We look for the strain along [1-100] under uniaxial stress at which CoNiCu (P3m1) has a density of 9.074 g/cm³, within 0.005 g/cm³. All runs use PET-OMat-S in UPET 0.3.1. Runs are possible only at -3, -2, -1 and 0 %.

Run 1 at -1 % gives 9.044 g/cm³.

The value so far is too low. Since stretching a crystal usually lowers its density, the next run used -2 %, which gave 9.076 g/cm³.

That lies within tolerance of the target of 9.074 g/cm³. The search ends after two runs.